The question here is at which pressure the volume per atom of GeO2 (rutile) comes to 9.10 Å³, to within 0.02 Å³. Calculations with rigid-ion Morse in LAMMPS are used to find it. Only the following settings can be computed: 0, 3, 6, 9 and 12 GPa.

The first run, at 6 GPa, gives 9.21 Å³.

We know that pressure lowers the volume per atom. With the current value too high, this points to 9 GPa as the next setting, and the run there gives 9.13 Å³.

The last step went the right way but not far enough, so we go further, to 12 GPa. This gives 9.04 Å³.

The search ends without a matching setting. The settings 9 GPa and 12 GPa are neighbours, and the target of 9.10 Å³ lies between their results, but neither result falls within the tolerance. The closer of the two is 9 GPa, with 9.13 Å³. A straight line between the two results would reach the target at about 10.0 GPa.